Calculations with PBE, run in the unnamed code, are used here to find the share of Co replaced by Ni that brings the lattice parameter a of MnAlCoSi (F-43m) to 5.663 Å within 0.002 Å. Not every setting is open to calculation. Runs can be carried out at 0, 25, 50, 75 and 100 % only.

At 0 %, the starting point, the result is 5.639 Å. With the first run at a limit of the range and its value too low, the remaining candidates all lie on one side. Trying 50 % next gives 5.654 Å. Going by a straight line through the last two runs, the target should be near 80 %. The nearest setting, 75 %, produces 5.663 Å. With that, the target of 5.663 Å is met within the tolerance after three runs.